### Matching a target density within crystals of space group R-3m that contain hydrogen

This search covers 10 crystals of space group R-3m that contain hydrogen. The target density is 1.4 g/cm³, within 0.2 g/cm³. Candidates are calculated one after the other with PBE in GPAW.

The candidates, with their known mean atomic mass:

| candidate | mean atomic mass (u) |
|---|---|
| NaPH6 | 7.50 |
| CsRbH2 | 55.10 |
| NaInH4 | 23.64 |
| BaHfH6 | 40.23 |
| AlGa3H12 | 15.52 |
| RbKH2 | 31.65 |
| HfTiH4 | 38.40 |
| K2HCl | 28.66 |
| LaCeH6 | 35.63 |
| Cs2HF | 71.46 |

For crystals of space group R-3m that contain hydrogen, earlier results link mean atomic mass and density. A higher mean atomic mass mostly comes with a higher density. The choice below follows this.

First candidate: RbKH2. Its density comes out at 2.1 g/cm³. This is too high. The next choice is NaInH4, whose mean atomic mass is lower, at 23.64 u. It gives 3.4 g/cm³. This step went away from the target, although the rule of thumb said otherwise. So the mean atomic mass does not explain everything. NaInH4 is set aside, and the search continues. We need to come down, so we choose NaPH6, whose mean atomic mass is lower, at 7.50 u. This gives 1.4 g/cm³. This crystal is the one sought. The search ends.